# Finding the thickness of a film with (100) faces that gives Hf2Mo2CN (Cmmm) the wanted mean nearest-neighbour distance

Problem: at which thickness of a film with (100) faces does the mean nearest-neighbour distance of Hf2Mo2CN (Cmmm) reach 2.1068 Å, to within 0.0010 Å? We answer this with PBEsol calculations in Quantum ESPRESSO. Keep in mind that calculations are available only at 3.5, 7, 10.4 and 13.9 Å, so the answer has to be one of these settings.

The first run, at 13.9 Å, gives 2.1131 Å. Result of the first run, at an extreme setting: too high. Settings on one side are therefore excluded, and 7 Å is run next. It gives 2.1071 Å. That is within the tolerance, which ends the search after two runs.